Finding the biaxial strain in the (001) plane at which Si2SnC3 (Cm) reaches a target band gap

At what biaxial strain in the (001) plane does Si2SnC3 (Cm) reach a band gap of 0.81 eV, within 0.01 eV? Calculations with WC in SIESTA 5.4.2 can answer that, as follows. For the structures themselves, a relaxation with PBE was done first, and these calculations start from it. Of all the settings one might want, only -1.5, -0.75, 0, +0.75 and +1.5 % can actually be computed.

Starting at -0.75 %, the calculation gives 0.74 eV.

The result falls short of the target, but one point gives no direction. A run at 0 % gives 0.81 eV. This result is close enough to 0.81 eV, and the search ends after two runs.